At which biaxial strain in the (010) plane does the maximum zone-centre phonon frequency without LO shift of ZnSiN2 (Pna2_1) come to 938 cm⁻¹, to within 3 cm⁻¹? We answer this question with PBE calculations in VASP 6.6.1. The search is restricted to the settings at which runs can be performed, namely -2, -1, 0, +1 and +2 %.

Starting at 0 %, we obtain 909 cm⁻¹.
This is too low. With a single run the direction is not yet known, so a second run is made at +1 %. It gives 894 cm⁻¹.
From a linear estimate based on the last two runs, the target should be reached at about −1.9 %. The run at −2 %, the nearest possible setting, gives 938 cm⁻¹.
This value is close enough to 938 cm⁻¹, and the search is complete after three runs.